The volume per atom of VCu3Se4 (P-43m) as a function of share of Se replaced by S

Using SIESTA with optB88-vdW, we search for the share of Se replaced by S giving VCu3Se4 (P-43m) a volume per atom of 21.165 Å³, within 0.100 Å³. The available settings are 0, 25, 50, 75 and 100 %, and runs are limited to these.

Starting at 0 %, the calculation yields 21.965 Å³. Since the opening run used a limiting setting and its value was too high, only one side is left to try. Running 50 % next gives 20.812 Å³. A straight line through the last two runs reaches the target at about 35 %. The nearest available setting is 25 %, which gives 21.363 Å³. Closest to 21.165 Å³ is 25 %, with 21.363 Å³, but it still lies outside the tolerance, as does its neighbour in the pair 25 % and 50 %. The target lies between their results. Drawing a straight line between them, it would be met at about 34 %.